Finding the shear strain between [001] and [100] that gives Al3Sb2P (I-4m2) the wanted lattice thermal conductivity at 300 K

We seek the shear strain between [001] and [100] at which Al3Sb2P (I-4m2) attains a lattice thermal conductivity at 300 K of 27.79 W/(m K) to within 0.10 W/(m K), determining it through PET-MAD-S 1.6+D3(BJ) calculations in UPET 0.3.1. Because runs can be performed only at 0, +1.12, +2.25 and +3.38 %, the discussion that follows is confined to these settings.

A calculation at 0 % provides the starting value of 29.72 W/(m K). A value that is too high at the very end of the range leaves only the settings on one side to be tried, and the search accordingly moved to +1.12 %, where the result was 28.41 W/(m K). Moving in the right direction without yet reaching the target, the search proceeds to +2.25 %, where the result is 28.23 W/(m K). Since the change so far is in the right sense but too small, the calculation is repeated further along at +3.38 % and yields 27.78 W/(m K). The result is therefore close enough to the target, and the search concluded after four runs.